In this exercise, the band gap of 14 crystals that contain cadmium is calculated candidate by candidate with AM05 in VASP 6.6.1, until one is found at 1.272 eV within 0.090 eV. The geometries were not optimized anew: they had been relaxed beforehand with r2SCAN. The table below gives the mean atomic mass of every candidate, which is known beforehand.

```
candidate	structure	mean atomic mass (u)
Cd2Hg6Te6SeS	Pm	144
Cd3Te2S	Cm	104
AlGa2Cd3Bi3Te3	Cm	126
CdCl2	Pbcn	61
Cd4Hg4Te6SeS	Pmm2	133
Cd2SiSnO6	R3	47
Cd2HgF6	P-3m1	60
CdBi2O6	Pmn2_1	70
BeCd5Te4Se2	P3m1	103
Cd2SnO4	Pbam	58
MgCd2Se3	Cmc2_1	81
MgZn2CdS4	P3m1	49
CdCl2	rutile	61
CdPbO3	R-3	74
```

The choice is guided by a tendency seen in earlier results for crystals that contain cadmium: a higher mean atomic mass mostly goes with a smaller band gap.

1. We begin with Cd4Hg4Te6SeS, for which the calculation gives 0.000 eV.
2. As the result is too low, we proceed to MgCd2Se3, whose mean atomic mass of 81 u is lower. The calculation gives 1.214 eV.

The value is within the tolerance of the target, and this crystal is the one sought.